**ZrTi3O8 (P2/m): the biaxial strain in the (010) plane needed for a wanted minimum direct gap**

Using SCAN in VASP 6.6.1, I look for the biaxial strain in the (010) plane at which ZrTi3O8 (P2/m) reaches a minimum direct gap of 2.364 eV, within 0.005 eV. All calculations start from structures relaxed with r2SCAN. Available settings: -3, -2, -1 and 0 %. Calculations at other settings are not possible.

At 0 %, the result is 2.354 eV.
My first run used the setting at one end of the range, and its result came out too low. That leaves only settings on one side, so I ran -1 % next, which gives 2.377 eV.
I stop here without a hit. The target, 2.364 eV, falls between the results for the adjacent settings -1 % and 0 %, and neither result is close enough. I record 0 % as the closest, with 2.354 eV, and a linear estimate of about -0.4 % for the point where 2.364 eV would be reached.